### Screening of crystals that contain cadmium for a given Debye temperature

Objective: a Debye temperature of 168 K ± 10 K among 14 crystals that contain cadmium. Method: MACE-MPA-0 in MACE, one candidate per run.

Starting point: mean nearest-neighbour distance per candidate, from earlier calculations.

```
candidate          mean nearest-neighbour distance (Å)
YCdBrO2 (P2_1/m)                                 2.327
MgCd2HgSe4 (Pmm2)                                2.649
MgCdS2O8 (Amm2)                                  1.591
AlCdCuHgSe4 (I-4)                                2.506
Cd2SnO4 (spinel)                                 2.099
MgZnCd2S4 (P3m1)                                 2.452
CdSnO3 (R3c)                                     2.106
Zn3CdO4 (R3m)                                    2.018
Nb2Cd3Bi4 (P-43m)                                2.828
Cd2SeS (P-4m2)                                   2.625
ZnCdO2 (P4/mmm)                                  2.288
Cd2AsI (R-3m)                                    2.928
YNbCd2O6 (Cc)                                    2.075
Zn2CdHgS4 (P3m1)                                 2.432
```

For crystals that contain cadmium, earlier results link a larger mean nearest-neighbour distance to a mostly lower Debye temperature. The next candidate is chosen on that basis. First candidate: Zn2CdHgS4. Calculated Debye temperature: 235 K. This is too high, so a crystal with a larger mean nearest-neighbour distance is next: MgCd2HgSe4, with 2.649 Å. It gives 174 K. This is the crystal that was looked for, and the search ends.